Using Quantum ESPRESSO with PBE, we calculate the formation energy of 12 crystals that contain aluminium one by one until one comes to −0.820 eV/atom, within 0.080 eV/atom.

We start from the mean atomic mass of each candidate, already available and shown below.

| candidate | mean atomic mass (u) |
|---|---|
| Al4AsP2N (R3m) | 32.4 |
| Sc3AlO6 (Cm) | 25.8 |
| Al2GaInO6 (P-6m2) | 33.5 |
| ScAlCl6 (R-3) | 35.6 |
| AlIn4BAs6 (C222) | 78.9 |
| AlInO3 (Cm) | 38.0 |
| AlAs (rock salt) | 51.0 |
| Al6AsN5 (Cm) | 25.6 |
| SrAl2PbO6 (R32) | 44.5 |
| YSc2AlN4 (I-4m2) | 32.7 |
| Al3NiPt (P3m1) | 66.9 |
| AlGa4InSb6 (Cm) | 95.9 |

In earlier results for crystals that contain aluminium, the mean atomic mass and the formation energy mostly rose together, with a higher mean atomic mass matching a higher formation energy. This informs which candidate comes next.

1. The first result, for YSc2AlN4, is −1.485 eV/atom.
2. This is too low, so the next candidate has a higher mean atomic mass: SrAl2PbO6, with 44.5 u. It gives −2.251 eV/atom.
3. The result for SrAl2PbO6 moved away from the target, against the rule of thumb, so the mean atomic mass is not all that counts. The search continues. Since the value is below the target, we turn to AlIn4BAs6, with a higher mean atomic mass of 78.9 u. It returns −0.118 eV/atom.
4. A linear estimate from the last two results gives a mean atomic mass of about 67.6 u. The closest remaining candidate is Al3NiPt, at 66.9 u, which yields −0.781 eV/atom.

That meets the target of −0.820 eV/atom within the tolerance. The search ends here, after four runs.